**Target volume per atom within crystals that contain oxygen: candidate search**

Among 11 crystals that contain oxygen, one with a volume per atom of 10.95 Å³ within 0.10 Å³ is searched for. Each candidate is calculated in turn with r2SCAN using VASP. Known values of the mean atomic mass for all candidates are as follows.

```
candidate,mean atomic mass (u)
LiLaZrHfO6 (I-4),51.16
WMo3O8 (P2/m),49.97
BaNbO3 (P6_3/mmc),55.65
MgZn3O4 (Pmm2),35.56
TaNb2VO8 (Cmm2),45.47
LiScRu2O6 (I-42m),35.00
NaAgO (P4/nmm),48.95
CsBrO3 (R3m),52.16
LuYO3 (C2/m),62.37
TiCd2SnO6 (R3),48.74
HfNb3O8 (Pmmm),48.77
```

For crystals that contain oxygen, earlier calculations indicate that the volume per atom is mostly larger where the mean atomic mass is higher. Candidates are selected with this in mind. The search starts with TiCd2SnO6, for which 12.51 Å³ is obtained. This is too high, so a crystal with a lower mean atomic mass is taken next: TaNb2VO8, with 45.47 u. It gives 11.57 Å³. Too high. A lower mean atomic mass is chosen next, that of MgZn3O4 (35.56 u), which yields 11.83 Å³. Contrary to the rule of thumb, MgZn3O4 lies further from the target, which shows that the mean atomic mass alone does not decide. The search goes on. Since the value is too high, LiScRu2O6 is calculated next for its lower mean atomic mass of 35.00 u. The result is 10.87 Å³. With 10.87 Å³, LiScRu2O6 meets the target of 10.95 Å³. In all, four runs were made.